Of 13 single layers, I want the one whose ionisation energy is 7.64 eV, within 0.10 eV. Calculations with LDA in CP2K 2026.2 are done for one candidate at a time. For each candidate, the table below lists the band gap from earlier calculations.

```
candidate  band gap (eV)
Sb4Se5S              0.8
BiBrO                2.2
CdBr2                3.3
InBiSe3              0.4
Bi3SbSe6             0.7
TiSn4S10             0.5
ZrCl2                0.5
ZrNCl                1.9
Zr3Se2S4             0.6
Mg2ZnCl6             5.2
CdMoSeO6             3.1
InSbTe2Se            0.5
CrBrO                0.4
```

The choice is guided by earlier results for single layers. In these, crystals with a larger band gap mostly also have a higher ionisation energy. First candidate: InSbTe2Se, with an ionisation energy of 5.52 eV. That is too low, so the next candidate should have a larger band gap: CdMoSeO6, with 3.1 eV. It gives 8.71 eV. A linear estimate from the last two results gives a band gap of about 2.2 eV. The closest remaining candidate is BiBrO (2.2 eV). Its result is 7.65 eV. So this is the crystal that fits the target of 7.64 eV. The search ends after three runs.